Setting the effective hole mass of AlAs (zinc blende) by share of As replaced by P

This memo records a search for the share of As replaced by P at which AlAs (zinc blende) has an effective hole mass of 0.246 mₑ, within 0.006 mₑ, using WC in SIESTA. The crystal structures were relaxed beforehand with a different method, PBEsol. The set of permitted settings is 0, 25, 50, 75 and 100 %. Runs outside this set are not possible.

At 0 %, the first result is 0.229 mₑ. First run at an extreme setting: value too low. Remaining settings are all on one side. Next run: 50 %, result 0.280 mₑ. The last two runs, joined by a straight line, give an estimate of about 17 %. The next run is at 25 %, the nearest setting available, and gives 0.257 mₑ. The results for the adjacent settings 0 % and 25 % enclose 0.246 mₑ, yet each lies outside the tolerance. The closest result belongs to 25 % and amounts to 0.257 mₑ. Joining the two results by a straight line gives an estimate of about 15 % for the target.